The search seeks, among 11 crystals that contain boron, one with a bulk modulus of 240.1 GPa to within 8.0 GPa, calculating each candidate in turn with PBEsol in the unnamed code.

For each candidate, the volume per atom from earlier calculations is as follows.

```
candidate	volume per atom (Å³)
MoB2 (I4_1/amd)	8.6
WMoB (P3m1)	12.7
ThRu3B2 (P6/mmm)	13.2
ThYNi4B4C2 (Cmmm)	10.9
Al4GaB7N12 (P3m1)	7.8
InB2N3 (Cmc2_1)	8.3
ScAlInBP4 (Cm)	18.1
Al2B4AsP5 (Pmm2)	14.5
Ga5BP6 (Cm)	18.4
Al3BAsP3 (Pmm2)	18.6
LaMo2B2 (I4/mmm)	15.1
```

For crystals that contain boron, earlier results indicate that the bulk modulus mostly falls as the volume per atom rises: a larger volume per atom usually means a lower bulk modulus. This informs the selection.

Starting with ScAlInBP4, the result is 77.9 GPa. To raise the result, ThYNi4B4C2, with a smaller volume per atom of 10.9 Å³, is calculated next: 205.6 GPa. The last two results, joined by a straight line, point to a volume per atom near 9.0 Å³. Among those left, MoB2 at 8.6 Å³ is closest, and it gives 329.7 GPa. No untried candidate has a volume per atom between 8.6 Å³ and 10.9 Å³, the interval in which the sought crystal is expected to lie according to the results so far and the rule guiding the search. The search therefore closed with ThYNi4B4C2 as the closest case, at 205.6 GPa.